At which biaxial strain in the (001) plane does the band gap of Sr2MnHgO4 (P4/mmm) reach 0.395 eV, within 0.020 eV? Calculations with PBE in VASP 6.6.1 can answer this. Runs were possible at a fixed set of settings only. These were 0, +1.5, +3 and +4.5 %.

We start at 0 %. The result is 0.586 eV. A value that is too high at an end of the range leaves just one direction to go. So the search moves to +1.5 %. This run gives 0.550 eV. Right direction, too small a step. At +4.5 %, further on, the result is 0.272 eV. A straight line through the last two runs hits the target at about +3.2 %. The nearest available setting is +3 %. It gives 0.404 eV. That is within the tolerance, and the search ends.